Which strain along [0001] under uniaxial stress gives Si5Ge4C (R3m) a mean nearest-neighbour distance of 2.2546 Å, within 0.0007 Å? Runs with PBEsol in SIESTA 5.4.2 settle it. Runs are possible only at the following settings: -2, -1, 0, +1 and +2 %.

A run at −2 % yields 2.2516 Å. The current value is too low. It is known that stretching a crystal usually moves its atoms apart. This points to −1 %, and the run there gives 2.2551 Å.

That result is close enough to 2.2546 Å. The search stops after two runs. An interpolation between the runs gives about −1.14 % for exactly 2.2546 Å.